At which pressure does the density of ZrTe (Pnma) reach 7.70 g/cm³, within 0.01 g/cm³? Calculations with MS-PBEl in VASP 6.6.1 answer this. The accessible settings are limited to 0, 1, 2 and 3 GPa.

First run: 0 GPa, with 7.46 g/cm³. The current value is too low. It is known that pressure raises the density, so the search moves to 2 GPa and obtains 7.62 g/cm³.

By a straight line through the last two results, the target lies at about 3.0 GPa. Run at the nearest setting, 3 GPa: 7.70 g/cm³. The result is within the tolerance, so the search stops here, after three runs.